The question here concerns Te (P3_121): for what biaxial strain in the (0001) plane is its strain normal to the plane equal to 4.404 %, within 0.400 %? I address it with PET-OMat-S+D3(BJ), as implemented in UPET. Calculations are available only at the following settings: -3, -1.5, +1.5 and +3 %.

I started the search at +3 %, where the value comes out as -3.949 %. The value so far is too low. Since a crystal that is stretched in a plane usually gets thinner across it, I move to +1.5 %, which gives -1.866 %. From the last two runs, a linear estimate puts the target at roughly -3.0 %. At -3 %, the nearest available setting, the result is 4.373 %. This lies within the tolerance of the target, so I end the search here, after three runs.